## Finding the biaxial strain in the (001) plane that gives Sr2TiTaO6 (P4/mmm) a wanted volume per atom

Question: what biaxial strain in the (001) plane gives Sr2TiTaO6 (P4/mmm) a volume per atom of 12.87 Å³, within 0.02 Å³? Runs at several settings with PET-MAD-S 1.6 in UPET answer it. Possible runs are restricted to the settings -0.75, 0, +0.75 and +1.5 %.

We start at +0.75 % and obtain 12.72 Å³. The value so far is too low. Since stretching a crystal usually gives it more volume, the next setting should lie on the side that corrects this, so the next run uses +1.5 %. It gives 12.86 Å³. Since this lies within the tolerance, the setting is accepted and the search ends.